Finding a target minimum direct gap among crystals that contain arsenic

Question: which of these 12 crystals that contain arsenic reaches a minimum direct gap of 0.9 eV, within 0.1 eV? We answer it with revTPSS in VASP 6.6.1, one candidate per run. We did not relax the structures with the same method. The relaxation was done before, with PBEsol.

We already know the mean atomic mass of all candidates. The table gives it.

```
candidate  structure  mean atomic mass (u)
GaAs        wurtzite                    72
Ga3In2As5      I-4m2                    81
BiAsO4           I-4                    58
SrCd2As2       P-3m1                    92
Al5SbAs4          Cm                    56
Ga2InAsP2       Imm2                    65
In3AsP2         P3m1                    80
TaNbAs2O8         Pm                    46
Al3SbAsP        P3m1                    51
KMgAs         P6_3mc                    46
AlIn2As3        Imm2                    80
Al2AsP           R3m                    40
```

Which candidate comes next? For crystals that contain arsenic, earlier results help. A higher mean atomic mass there mostly means a smaller minimum direct gap.

For Al2AsP, the first candidate, the minimum direct gap is 2.2 eV. This is too high. So we pick a crystal with a higher mean atomic mass: BiAsO4, with 58 u. It gives 3.5 eV. BiAsO4 gives a result further from the target. This contradicts the rule of thumb. Other things besides the mean atomic mass matter. We keep searching. To lower the result, the next candidate has a higher mean atomic mass: SrCd2As2 at 92 u, yielding 0.4 eV. The linear estimate for the mean atomic mass is about 87 u. No crystal left matches it exactly. Ga3In2As5 comes closest with 81 u and gives 0.2 eV. With Ga3In2As5, we are further from the target than before. The rule of thumb is not exact, and the mean atomic mass is not the whole story. We continue. Since the result falls short of the target, GaAs follows, with a lower mean atomic mass of 72 u, and yields 0.6 eV. From the last two points, a straight line suggests a mean atomic mass near 65 u. We take Ga2InAsP2, which has 65 u. The result is 0.9 eV. This is the crystal we were looking for.